Target: a band gap of 1.291 eV for SiGe (P-6m2), within 0.009 eV. The share of Ge replaced by Sn is varied. Runs use PBE0 in VASP 6.6.1. The calculations use structures relaxed beforehand with r2SCAN. Runs are available only at 0, 16.7, 50, 83.3 and 100 %.

The first run is at 16.7 %. It gives 1.548 eV. That is too high. One run does not show which way to go. A second run is made at 50 %. It gives 1.502 eV.

Right direction, but not far enough. So the next run is at 83.3 %. Result: 1.288 eV. That is close enough to 1.291 eV. Search done after three runs.